Our target is a formation energy of −2.8407 eV/atom, with a tolerance of 0.0900 eV/atom, somewhere among 12 crystals that contain magnesium. We calculate the candidates one by one with SevenNet-l3i5+D3(BJ) in SevenNet. For each candidate, the mean nearest-neighbour distance is already available from earlier calculations. The values are as follows.

| candidate | mean nearest-neighbour distance (Å) |
|---|---|
| MgZnHgTe3 (C222_1) | 2.716 |
| Mg2SiO4 (P-3m1) | 1.776 |
| Mg4Ti2SiGeO12 (R3) | 1.887 |
| MgCdSe2 (I-42d) | 2.586 |
| Mg2TiO4 (P-3m1) | 1.890 |
| MgZnSe2 (P3m1) | 2.484 |
| MgHgTeSe (R3m) | 2.659 |
| Mg2In2O5 (C2/m) | 2.082 |
| Mg2GeSnO6 (R3) | 1.964 |
| MgZn3O4 (Pm) | 1.981 |
| Mg2TiSnO6 (Pmm2) | 1.937 |
| MgHgI4 (P-4m2) | 2.790 |

Among crystals that contain magnesium, a larger mean nearest-neighbour distance has mostly gone with a higher formation energy in earlier results, and the search uses this to choose the next candidate.

First up is Mg2GeSnO6, with a result of −2.1697 eV/atom. Since the value is too high, we pick Mg2SiO4, whose mean nearest-neighbour distance is smaller at 1.776 Å. The calculation gives −2.8387 eV/atom. This is the crystal the search was looking for.